This search looks for the pressure that brings the minimum direct gap of MgCdSeS (P3m1) to 3.49 eV within 0.01 eV. All runs use TASK in GPAW 26.7.0. Before these calculations, all structures were relaxed with PBEsol. The available settings are 0, 1.5, 3 and 6 GPa, and runs at settings in between are not possible.

The first run, at 0 GPa, gives 3.35 eV. Too low at the extreme setting means the remaining settings are all on one side. The next run uses 1.5 GPa and returns 3.42 eV. From the last two runs, a straight line puts the target at about 3.0 GPa. Closest to that is 3 GPa, with a result of 3.49 eV. With this result inside the tolerance, no further runs are needed.